At which biaxial strain in the (0001) plane does the volume per atom of GaAs (wurtzite) come to 21.901 Å³, to within 0.090 Å³? This question is addressed through r2SCAN calculations carried out in the unnamed code. The runs are restricted to -2.4, -1.2, 0, +1.2 and +2.4 %, and no other settings are available.

The initial run was made at 0 % and produced 22.745 Å³. It is established that stretching a crystal usually gives it more volume. Given that the value so far is too high, the next setting to examine is −1.2 %, and its result is 22.296 Å³. A straight line through the last two runs reaches the target at about −2.3 %. The nearest available setting is −2.4 %, which gave 21.855 Å³. This lies within the tolerance of the target, and the search is concluded after three runs.